This section searches 13 crystals of space group P1 for one with a formation energy of -2.6504 eV/atom, within 0.1000 eV/atom, calculating one candidate at a time with MACE-MPA-0 in MACE.

Known values of volume per atom, from earlier calculations, are collected in the table below for all candidates.

| candidate | volume per atom (Å³) |
|---|---|
| Si2GeSnO8 | 17.698 |
| HfSi2GeO8 | 10.223 |
| ZrHfV2S8 | 18.101 |
| In4AsPO10 | 13.553 |
| ScTiInSiO7 | 12.995 |
| Si6GeSnC4 | 14.036 |
| Ru3OsGeSn3 | 16.680 |
| GaAuGeTeSe3 | 27.510 |
| CoCuAgRh | 13.978 |
| Al2Ga2SiGeO10 | 12.036 |
| RuOs3GeSn3 | 16.749 |
| PdPt3Te7Se | 24.483 |
| Na2Ga2Si3GeO12 | 11.177 |

Earlier results for crystals of space group P1 show that those with a larger volume per atom mostly also have a higher formation energy. This guides the choice of candidates.

1. The search begins with CoCuAgRh, which gives 0.2246 eV/atom.
2. For HfSi2GeO8, chosen for its smaller volume per atom of 10.223 Å³ after a result that was too high, the calculation gives -2.7169 eV/atom.

Since the result falls within the tolerance of the target, this crystal is the answer and the search ends.